At which pressure does the volume per atom of Ag2CO3 (C2/m) come to 11.5 Å³, within 0.1 Å³? The question is addressed by calculations with r2SCAN, carried out in VASP 6.6.1. Because the runs were restricted to 0, 2.5, 5 and 7.5 GPa, intermediate settings are not considered here.

At 0 GPa, the initial calculation yields 12.8 Å³. As the result is too high and pressure lowers the volume per atom, the search moves to 2.5 GPa. That run gives 12.2 Å³. A linear estimate based on the last two results gives about 5.4 GPa. At 5 GPa, the nearest available setting, the value is 11.8 Å³. According to a linear estimate from the last two runs, the target lies at about 6.9 GPa. A run at the nearest available setting, 7.5 GPa, gives 11.4 Å³. With this value inside the tolerance, no further runs are needed.